For CrCoAs (P4/nmm), runs with PBEsol in SIESTA were used to locate the biaxial strain in the (001) plane that gives a maximum atomic spin moment of 2.086 μB ± 0.010 μB. The crystal structures were relaxed beforehand with LDA. Calculations are available only at the following settings: 0, +1.5, +3 and +4.5 %.

The search begins at 0 %, where the result is 2.026 μB. A value that is too low at the outermost setting leaves only one direction open. This was the outcome of the first run, and the search continued with +1.5 %, which gave 2.087 μB. The search therefore ends, having required two runs in total. By interpolation between runs, the setting for exactly 2.086 μB is about +1.48 %.